**Using the share of In replaced by Ga to reach a given formation energy for In4SbP3 (P-43m)**

For In4SbP3 (P-43m), which share of In replaced by Ga gives a formation energy of −0.2480 eV/atom, to within 0.0070 eV/atom? Calculations with MACE-MPA-0, run in MACE, will tell us. Calculations can only be run at the following settings: 0, 25, 50, 75 and 100 %.

Starting at 100 %, we obtain −0.3117 eV/atom. At the extreme setting the value is too low. With no setting further out to try, the search has to continue on the opposite side, and 50 % is the next candidate. Its result is −0.2256 eV/atom.

With the target bracketed by the runs at 50 % and 100 %, the next choice is 75 %. This gives −0.2615 eV/atom. The search ends without a match. Settings 50 % and 75 % are neighbours and their results lie on either side of −0.2480 eV/atom, but both miss the tolerance. Of the two, 75 % comes closest with −0.2615 eV/atom. Joining the two results with a straight line gives an estimate of about 66 % for the target.